# Finding the biaxial strain in the (100) plane that gives SiGe (Imm2) a chosen maximum zone-centre phonon frequency without LO shift

This section describes a search: at which biaxial strain in the (100) plane does the maximum zone-centre phonon frequency without LO shift of SiGe (Imm2) come to 484.4 cm⁻¹, within 2.0 cm⁻¹? The calculations were done with PBEsol, using GPAW. Only the settings -2.25, -1.5, -0.75 and 0 % can be computed, and the search is restricted to these values.

We start at 0 % and obtain 479.5 cm⁻¹.

Since the first run, at the very edge of the range, fell short of the target, the search could only move one way. The run at -0.75 % followed and returned 489.0 cm⁻¹.

No setting reaches the target of 484.4 cm⁻¹ within the tolerance. The neighbouring settings -0.75 % and 0 % give results on either side of it, but neither is close enough. The closest is -0.75 %, with 489.0 cm⁻¹. A straight line between the two results reaches the target at about -0.39 %.